Runs with PBEsol in VASP 6.6.1 determine at which pressure the density of Al3Ga3As2N4 (Amm2) comes to 5.08 g/cm³, within 0.04 g/cm³. Calculations can be run at 0, 5, 10 and 20 GPa only.

The first run, at 20 GPa, gives 5.45 g/cm³. The current value is too high. It is known that pressure raises the density. The next setting is therefore 5 GPa, giving 4.89 g/cm³. The last two runs, joined by a straight line, put the target at about 10.1 GPa. The run at 10 GPa, nearest available, gives 5.10 g/cm³. This is within the tolerance. The search is complete after three runs.

All runs described above are listed below in the order in which they were made.

\begin{tabular}{lr}
\hline
pressure (GPa) & density (g/cm³) \\
\hline
20 & 5.45 \\
5 & 4.89 \\
10 & 5.10 \\
\hline
\end{tabular}